### Searching crystals that contain boron for a given mean nearest-neighbour distance

This entry searches 8 crystals that contain boron for a mean nearest-neighbour distance of 2.28 Å within 0.02 Å, calculating one candidate at a time by MACE-MPA-0 in MACE.

The table below gives the known mean atomic mass of all candidates.

```
candidate        structure  mean atomic mass (u)
Al6GaInB4As12           P1                    54
AlGa4BSb6               Cm                    87
AlGa2BN4                Pm                    29
BN             zinc blende                    12
ErCoAuB2             I-4m2                    89
Mg4CoNiIr10B4         P4/m                   109
WMoB8                 C2/m                    37
CrCo2NiB4               Pm                    34
```

I choose candidates with the help of earlier results for crystals that contain boron: in these, the mean atomic mass and the mean nearest-neighbour distance mostly rise together, so a higher mean atomic mass points to a larger mean nearest-neighbour distance.

Beginning with AlGa4BSb6, I get 2.56 Å. Since the result lies above the target, I choose a candidate with a lower mean atomic mass. It is Al6GaInB4As12 (54 u), and the result is 2.27 Å. This crystal fits 2.28 Å, and it ends the search after two runs.